The goal is a band gap of 0.752 eV for Na3Li3Sb2 (P3m1), with a tolerance of 0.010 eV, and the setting we vary is the thickness of a film with (11-20) faces. Each run is a PBE+D3 calculation in CP2K 2026.2. Just so it's clear, the relaxation of the structures was done earlier, with PBE. The set of possible runs is limited to 5.1, 7.6, 10.1 and 12.7 Å.

We start at 5.1 Å and get 0.474 eV.

So the opening run was at the edge of the range, and it gave too low a value. There is no room to go further out, which means every remaining candidate is on one side. We take 7.6 Å next and get 0.674 eV.

We're closer but still short of the target, so we go on to 10.1 Å. That gives 0.699 eV.

That step went the right way, but not far enough, so we go further, to 12.7 Å. It gives 0.755 eV.

So the result falls within the tolerance, and the search is finished after four runs.

Here are all the runs described above, in the order they were made.

```
thickness (Å)  band gap (eV)
5.1                    0.474
7.6                    0.674
10.1                   0.699
12.7                   0.755
```